Among 11 crystals that contain oxygen, we look for an electronic permittivity of 3.9. Anything within 0.1 will do. The electronic permittivity comes from PBEsol calculations in the unnamed code, done for one candidate after another. We already know the band gap of every candidate from earlier calculations. Here they are.

| candidate | band gap (eV) |
|---|---|
| SiGeN2O (P2_1) | 3.77 |
| ScSbO3 (R3m) | 3.29 |
| TiO2 (P4_2/nmc) | 2.45 |
| YAlO3 (Pnma) | 5.65 |
| GaIn3O6 (R3) | 1.34 |
| TiSnO4 (I-4m2) | 2.41 |
| HfPbO3 (R3m) | 2.97 |
| Sr3V2O8 (R-3m) | 3.66 |
| MgTiZnSnO6 (R3) | 2.78 |
| BaZrO3 (I4/mcm) | 3.26 |
| ThO2 (I4_1/amd) | 3.02 |

For crystals that contain oxygen, past results show a trend. When the band gap is larger, the electronic permittivity is mostly lower. We let this guide the search. Candidate one is ScSbO3, with a result of 4.9. Since the value exceeds the target, the next candidate should have a larger band gap. This is SiGeN2O, at 3.77 eV, which yields 3.7. A linear estimate gives a band gap of about 3.69 eV. We choose Sr3V2O8, whose band gap of 3.66 eV is the closest remaining. The calculation gives 3.9. That is our crystal. In total we made three runs.